**Screening crystals of space group Pmmm that contain carbon for a specified bulk modulus**

Among 11 crystals of space group Pmmm that contain carbon, one with a bulk modulus of 161.2 GPa, within 6.0 GPa, was to be found. Candidates were calculated one at a time with MACE-MPA-0 in MACE.

For each candidate the formation energy was known beforehand from earlier calculations, as shown in the following table.

```json
[
  {"candidate": "V4CN3", "formation energy (eV/atom)": -0.9081},
  {"candidate": "Mg2Co3Ni3C2", "formation energy (eV/atom)": -0.1056},
  {"candidate": "Lu2CoIrC2", "formation energy (eV/atom)": -0.4810},
  {"candidate": "Lu2CoRhC2", "formation energy (eV/atom)": -0.4399},
  {"candidate": "Mn3In2Ru3C2", "formation energy (eV/atom)": -0.0073},
  {"candidate": "Zr4CN3", "formation energy (eV/atom)": -1.5787},
  {"candidate": "ZrHf3C3N", "formation energy (eV/atom)": -1.2332},
  {"candidate": "HfTi3C2N2", "formation energy (eV/atom)": -1.3646},
  {"candidate": "Hf4P3C", "formation energy (eV/atom)": -1.1278},
  {"candidate": "Lu2CoPtC2", "formation energy (eV/atom)": -0.4703},
  {"candidate": "ZrHf3PC3", "formation energy (eV/atom)": -0.9425}
]
```

For crystals of space group Pmmm that contain carbon, a higher formation energy has been found in earlier results to go mostly with a lower bulk modulus. The choice was guided by this. For Lu2CoRhC2, the first candidate, the bulk modulus came out as 142.0 GPa. Too low a result was obtained, and the next candidate, Lu2CoIrC2, was picked for its lower formation energy of -0.4810 eV/atom. Its result is 158.1 GPa. This agrees with the target of 161.2 GPa within the tolerance, and the search was concluded with this crystal. In total, two runs were made.